# Sheets that contain silicon screened for density of states near the Fermi level

Among 14 sheets that contain silicon, the target is a density of states near the Fermi level of 0.28 states/eV per atom to within 0.01 states/eV per atom. Calculations use rev-vdW-DF2 in VASP and treat one candidate at a time.

The table below lists the mean nearest-neighbour distance of every candidate, taken from earlier calculations.

```
candidate                 form  mean nearest-neighbour distance (Å)
SiSnPbC               3 layers                               2.2147
MnSiS3            single layer                               2.3213
Si2SnC3               2 layers                               1.8370
Zn3SiSe               2 layers                               2.4673
Si4Ge2SnC3            2 layers                               2.0363
Si2Pb3C3          single layer                               2.0482
CdSiS3            single layer                               2.4307
CaSiTe3           single layer                               2.9065
ZnSiS3            single layer                               2.3112
ZnSiTe3               3 layers                               2.7373
MgSiS3      parallel, S over S                               2.3755
SiPb3C2               2 layers                               2.2612
Si4SnPbC4         single layer                               2.0281
CdSiTe2Se         single layer                               2.7773
```

Earlier results for sheets that contain silicon show that those with a larger mean nearest-neighbour distance mostly have a higher density of states near the Fermi level. This guides the choice of candidates.

For Si2Pb3C3, the first candidate, the density of states near the Fermi level comes out at 0.21 states/eV per atom.

The result falls short of the target. Moving to a larger mean nearest-neighbour distance, we take SiSnPbC (2.2147 Å), which gives 0.28 states/eV per atom.

This is the crystal the search was looking for.